Finding a crystal with a given formation energy among crystals that contain aluminium

Using PBEsol in VASP, we look through 8 crystals that contain aluminium one by one for a formation energy of -1.235 eV/atom, within 0.060 eV/atom.

The volume per atom of each candidate is already known from earlier calculations and is listed below.

<table>
<tr><th>candidate</th><th>structure</th><th>volume per atom (Å³)</th></tr>
<tr><td>Al3In3AsP5</td><td>Cm</td><td>23.18</td></tr>
<tr><td>LiAl3As2Se2</td><td>P-4m2</td><td>22.89</td></tr>
<tr><td>Mg3Al2S6</td><td>R3</td><td>22.70</td></tr>
<tr><td>La2ScAlO6</td><td>P4/mmm</td><td>11.92</td></tr>
<tr><td>AlGa2BAs4</td><td>R3m</td><td>20.46</td></tr>
<tr><td>YSc3AlN5</td><td>Cm</td><td>11.33</td></tr>
<tr><td>AlCo4Si3Ge4</td><td>I-42m</td><td>13.67</td></tr>
<tr><td>YAlGaN3</td><td>P2_1</td><td>12.72</td></tr>
</table>

Earlier results for crystals that contain aluminium show that those with a larger volume per atom mostly have a higher formation energy, which guides the choice. The first candidate is La2ScAlO6, and its formation energy comes out as -3.427 eV/atom. The value falls short of the target, which points to a larger volume per atom. The next candidate is Mg3Al2S6, with 22.70 Å³, giving -1.238 eV/atom. This is the crystal we were looking for, so the search ends here.